The volume per atom of AlNi2 (P-3m1) is to reach 10.987 Å³ within 0.010 Å³. The strain along [11-20] under uniaxial stress needed is found by calculations with EAM in LAMMPS 22 Jul 2025. Of all settings, only 0, +1.5, +3 and +4.5 % can be used for runs.

At 0 % the value is 10.855 Å³. Current value: too low. Because stretching a crystal usually gives it more volume, the search moves to +1.5 % and obtains 10.909 Å³. A straight line through the last two results points to about +3.7 %. The nearest setting, +3 %, gives 10.982 Å³. The search is complete after three runs, as this result lies within tolerance.